At which biaxial strain in the (0001) plane does the mean nearest-neighbour distance of Sc4InN5 (R-3m) reach 2.2859 Å, within 0.0020 Å? Calculations with r2SCAN in VASP answer this. Calculations can be done at 0, +1, +2 and +3 % and at no other setting.

The first run, at 0 %, gives 2.2614 Å. It is known that stretching a crystal usually moves its atoms apart. With the current value too low, the search continues at +2 %, which yields 2.2847 Å. The result lies close enough to 2.2859 Å, so the search stops after two runs.